Which of 9 crystals that contain boron has a volume per atom of 16.75 Å³, within 0.30 Å³? To answer this, the volume per atom was calculated for one candidate at a time with PBE in VASP 6.6.1.

Each candidate's mean atomic mass, known before the search, is shown below.

| candidate | structure | mean atomic mass (u) |
|---|---|---|
| Al3BP2 | P1 | 25.6 |
| B3I | I4/mmm | 39.8 |
| GaB2As3 | P-4m2 | 52.7 |
| B2N | P-6m2 | 11.9 |
| B2C | P6/mmm | 11.2 |
| B3F2 | P-3m1 | 14.1 |
| InBS2 | P6_3/mmc | 47.4 |
| TaZn2B3 | P6/mmm | 57.4 |
| GaBAs2 | R3m | 57.6 |

Earlier results for crystals that contain boron show that those with a higher mean atomic mass mostly have a larger volume per atom. This trend guided the choice of candidates. The first candidate is B3I, with a calculated volume per atom of 14.61 Å³. Since the value is below the target, the next choice is GaB2As3, whose mean atomic mass is higher at 52.7 u. The result is 18.36 Å³. The linear estimate based on the last two results is a mean atomic mass of about 47.2 u. Of the candidates not yet calculated, InBS2 (47.4 u) lies nearest and yields 16.76 Å³. This crystal is therefore the one sought, and the search ends here.